The question is at which pressure the volume per atom of YNbCoAu (Amm2) reaches 17.26 Å³, within 0.08 Å³. I answered it with r2SCAN calculations in GPAW 26.7.0. The calculations can only be done at 0, 3, 6 and 12 GPa. Any answer has to come from that set.

First run: 0 GPa, giving 18.83 Å³. The current value is too high, and pressure lowers the volume per atom. That makes 3 GPa the sensible next step. It gave 18.36 Å³. Going by a straight line through the previous two points, the target should be near 10.0 GPa. At 12 GPa, the nearest setting on offer, the result is 17.31 Å³. 12 GPa does it, with 17.31 Å³. The target of 17.26 Å³ was reached in three runs.